Finding a target change in volume per atom among lanthanum-doped crystals

We search 12 lanthanum-doped crystals for a change in volume per atom of 3.9 % within 0.2 %, running r2SCAN in VASP on one candidate after another. For each candidate, the distance to the site's neighbours is known from earlier calculations and appears in the following table.

| candidate | crystal structure | defect | mean distance to neighbours (Å) |
|---|---|---|---|
| YB6 | Pm-3m | La-doped, cell of 28 atoms | 3.018 |
| BaZnSO | Cmcm | La-doped, cell of 32 atoms | 2.544 |
| BaRh2 | cubic Laves | La-doped, cell of 24 atoms | 3.217 |
| BaMg2 | P6_3/mmc | La-doped, cell of 36 atoms | 3.826 |
| Ba2ZrSnO6 | P4/mmm | La-doped, cell of 40 atoms | 2.272 |
| Ti | hcp | La-doped, cell of 36 atoms | 3.025 |
| SrPd2Ge2 | I4/mmm | La-doped, cell of 25 atoms | 3.414 |
| ThSc3As4 | Pm-3m | La-doped, cell of 32 atoms | 2.858 |
| SrPd2As2 | I4/mmm | La-doped, cell of 25 atoms | 3.354 |
| BaB6 | Pm-3m | La-doped, cell of 28 atoms | 3.111 |
| MgZnO2 | P4/mmm | La-doped, cell of 32 atoms | 2.344 |
| SrPd5 | P6/mmm | La-doped, cell of 36 atoms | 3.340 |

Earlier results show a trend within lanthanum-doped crystals. A larger distance to the site's neighbours mostly comes with a smaller change in volume per atom, which points to the next candidate.

The search begins with La-doped SrPd2As2. Its change in volume per atom comes out at -0.3 %. Below target. Next comes La-doped ThSc3As4, with a smaller distance to the site's neighbours (2.858 Å), and the result is 0.3 %. The result falls short of the target. We move to a smaller distance to the site's neighbours and take La-doped Ba2ZrSnO6 (2.272 Å), which yields 3.8 %. That value meets the target, which identifies this crystal and ends the search.